Crystals that contain hafnium: screening by volume per atom

Using PET-OMAD-S in UPET 0.3.1, candidates from 11 crystals that contain hafnium are calculated one after the other until one has a volume per atom within 0.400 Å³ of 9.295 Å³.

For guidance, the table gives the known mean atomic mass of every candidate.

| candidate | mean atomic mass (u) |
|---|---|
| BaSrHf2O6 (Imm2) | 67.79 |
| HfTiGe2 (R-3m) | 92.90 |
| Hf3AlB8 (P6/mmm) | 54.08 |
| ZrHfTi3W3Si8 (Pmm2) | 74.34 |
| ZrHfTi2N2 (Amm2) | 65.58 |
| ZrHfIn2 (P2_1/m) | 124.84 |
| HfWO4 (Cmmm) | 71.05 |
| HfTaC2 (P-6m2) | 95.87 |
| HfGeTe (P4/nmm) | 126.24 |
| HfTiMoN3 (P3m1) | 60.72 |
| Hf3SnO8 (P-43m) | 65.18 |

Guiding the choice: in earlier results for crystals that contain hafnium, those with a higher mean atomic mass mostly had a larger volume per atom.

The search starts with HfTaC2, whose volume per atom comes out at 11.499 Å³.

Too high. Next is ZrHfTi3W3Si8, which has a lower mean atomic mass (74.34 u), giving 15.291 Å³.

The result for ZrHfTi3W3Si8 moved away from the target, against the rule of thumb, so mean atomic mass is not all that counts. The search goes on. With the value too high, Hf3AlB8 comes next for its lower mean atomic mass of 54.08 u, and it gives 9.463 Å³.

That matches the target within tolerance, and the search ends with this crystal.